For 11 crystals that contain aluminium, the question is which one has a shear modulus of 50 GPa within 5 GPa. Runs use PET-MAD-S 1.6 with UPET, one crystal at a time.

Earlier calculations provide the formation energy for all candidates, as shown here.

```json
[
  {"candidate": "Al2AsP (P-3m1)", "formation energy (eV/atom)": -0.36},
  {"candidate": "AlGaInN3 (Pmm2)", "formation energy (eV/atom)": -0.78},
  {"candidate": "ScAl2InN4 (P2/m)", "formation energy (eV/atom)": -1.18},
  {"candidate": "Al3GaSb3As (R3m)", "formation energy (eV/atom)": -0.31},
  {"candidate": "ZnAl4Pd (R-3m)", "formation energy (eV/atom)": -0.35},
  {"candidate": "Al3B5As4N4 (Cm)", "formation energy (eV/atom)": -0.29},
  {"candidate": "Al6In2As5N3 (Pm)", "formation energy (eV/atom)": -0.55},
  {"candidate": "Al9GaIn2N12 (P31m)", "formation energy (eV/atom)": -1.26},
  {"candidate": "Ti4AlInN2 (P-3m1)", "formation energy (eV/atom)": -1.27},
  {"candidate": "Al3InN4 (Pm-3m)", "formation energy (eV/atom)": -0.87},
  {"candidate": "Sc2AlGa3In2N8 (C2/m)", "formation energy (eV/atom)": -0.74}
]
```

Within crystals that contain aluminium, earlier data link a higher formation energy with a lower shear modulus in most cases. This guides the choice, and the rule is not applied beyond crystals that contain aluminium.

The first candidate is AlGaInN3, with a shear modulus of 96 GPa.

Above target, so a higher formation energy is needed. ZnAl4Pd, at -0.35 eV/atom, gives 52 GPa.

This matches the target of 50 GPa within the tolerance, so the crystal is the one looked for.